Au5Sn (R32): adjusting biaxial strain in the (0001) plane to reach a set strain normal to the plane

To find the biaxial strain in the (0001) plane at which the strain normal to the plane of Au5Sn (R32) comes to 4.8 % within 0.4 %, we ran PET-OMat-S calculations in UPET. Only the settings -3, -1.5, +1.5 and +3 % were available for the runs.

The first run, at -1.5 %, gave 2.3 %. Because a crystal that is stretched in a plane usually gets thinner across it and the last result was too low, the next setting followed directly: -3 %. Its run gave 4.7 %. This was close enough to 4.8 %, which ended the search after two runs.